## Target Fermi velocity in crystals that contain yttrium: candidate search

Which of 12 crystals that contain yttrium has a Fermi velocity of 2.25 ×10⁵ m/s, within 0.30 ×10⁵ m/s? The Fermi velocity is calculated with r2SCAN+rVV10 in VASP 6.6.1 for one candidate at a time. The table below lists the mean nearest-neighbour distance of every candidate, taken from earlier calculations.

```
candidate     structure  mean nearest-neighbour distance (Å)
YCd           CsCl type                               3.2220
YCl           CsCl type                               2.9780
YPd3         Cu3Au type                               2.8883
YPt3         Cu3Au type                               2.8897
YAg           CsCl type                               3.1282
YTl           CsCl type                               3.2630
YCl                R-3m                               2.7637
Y2Si               R-3m                               2.8394
YIn           CsCl type                               3.2378
YAl3         Cu3Au type                               2.9941
YAu2             I4/mmm                               2.9888
YPdSn      half-Heusler                               2.8552
```

Earlier results for crystals that contain yttrium show that those with a larger mean nearest-neighbour distance mostly have a higher Fermi velocity. This guides the choice of candidates. The first candidate is YCl (CsCl type), with a Fermi velocity of 8.91 ×10⁵ m/s. Above target. Y2Si, whose mean nearest-neighbour distance is smaller at 2.8394 Å, gives 2.83 ×10⁵ m/s. A candidate with a smaller mean nearest-neighbour distance should bring the value down. The next one is YCl (R-3m), whose mean nearest-neighbour distance is 2.7637 Å, and it gives 0.96 ×10⁵ m/s. The search ended without a match. The results so far and the search rule place the wanted mean nearest-neighbour distance between 2.7637 Å and 2.8394 Å. No untried candidate falls in that range. The closest result was for Y2Si, at 2.83 ×10⁵ m/s.